This report covers a search among 16 crystals of three elements for a shear modulus of 23.71 GPa within 4.00 GPa. Each candidate is calculated separately with SevenNet-l3i5 in SevenNet. Table of volumes per atom for all candidates, taken from earlier calculations:

\begin{tabular}{lrr}
\hline
candidate & structure & volume per atom (Å³) \\
\hline
Sr2AsF & P4/mmm & 26.53 \\
Ru2SiGe & P2\_1 & 14.06 \\
AlIrO4 & I4\_1md & 10.11 \\
TaAsO & C2/m & 20.22 \\
InB2N3 & Cmc2\_1 & 8.43 \\
Mg3CuS4 & P-6m2 & 20.26 \\
Fe3CoNi8 & Pmmm & 11.03 \\
Al3Co2Cu3 & P-6m2 & 13.09 \\
Al6CoRu3 & P3m1 & 15.15 \\
GaAlSb2 & Pmc2\_1 & 30.05 \\
Sc2ZnO4 & spinel & 12.19 \\
Ta3Al3C5 & P6\_3/mmc & 11.29 \\
Mn3Co4Ni & Amm2 & 10.54 \\
Si14GeSn & P-4m2 & 21.39 \\
Cu2SnS3 & Cm & 20.65 \\
CuPd2Ge & Heusler & 14.35 \\
\hline
\end{tabular}

In earlier results for crystals of three elements, volumes per atom and shear moduli mostly moved in opposite directions: a larger volume per atom, a lower shear modulus. This trend guides the selection here.

Fe3CoNi8 is calculated first and gives 84.17 GPa.

The result is too high. Si14GeSn, with a larger volume per atom (21.39 Å³), follows and gives 42.86 GPa.

The last two results, joined by a straight line, point to a volume per atom of roughly 26.19 Å³. Next: Sr2AsF (26.53 Å³), result 21.33 GPa.

This is the crystal that was looked for, and the search ends.